## Search for the pressure that gives TaPb2BiO6 (P4/mmm) a target change in volume per atom

Target: a change in volume per atom of -4.514 % for TaPb2BiO6 (P4/mmm), within 0.200 %, reached by adjusting the pressure. Each run is a PBEsol calculation in CP2K. No settings other than 2, 4, 6 and 8 GPa are available for runs.

First, 4 GPa is tried, giving -3.100 %. This is too high. With one run, the direction is not yet known, so a second run is made at 8 GPa, giving -5.713 %. A straight line through the two latest results meets the target at about 6.2 GPa. The setting 6 GPa is taken as nearest and gives -4.462 %. This is within the tolerance of the target, and the search ends.